Finding a crystal with a set effective electron mass among crystals of space group Pm

The question is which of 14 crystals of space group Pm reaches an effective electron mass of 0.520 mₑ, within 0.020 mₑ. We answer it by calculating one candidate after the other with r2SCAN+D3(BJ) in VASP 6.6.1.

The minimum direct gap of each candidate is known from earlier calculations and is listed below.

```
candidate     minimum direct gap (eV)
GaIn7Te4Se4                     0.492
Bi3SbTe4Se2                     0.444
In8Te3Se3S2                     0.711
In4Se3S                         0.918
Ga2In6Te3Se5                    0.575
ZrTiP2Cl2                       1.805
Ag2C2SN2O                       2.676
Mo2SeS3                         1.670
HfPtSe2S2                       0.974
ZrPtSe2S2                       0.906
In8Se7S                         0.877
GaIn3Te4                        0.597
W2Mo2Te5S3                      0.938
ZrHf3Se3S5                      1.129
```

For crystals of space group Pm, earlier results suggest that minimum direct gap and effective electron mass mostly rise together. A candidate with a larger minimum direct gap is therefore likely to have a larger effective electron mass, and we choose accordingly. The first candidate is In8Te3Se3S2, and its effective electron mass comes out as 0.121 mₑ. This is too low, so we turn to a crystal with a larger minimum direct gap: ZrHf3Se3S5, whose minimum direct gap is 1.129 eV. It gives 0.510 mₑ. That is close enough to the target of 0.520 mₑ, so this crystal is our answer.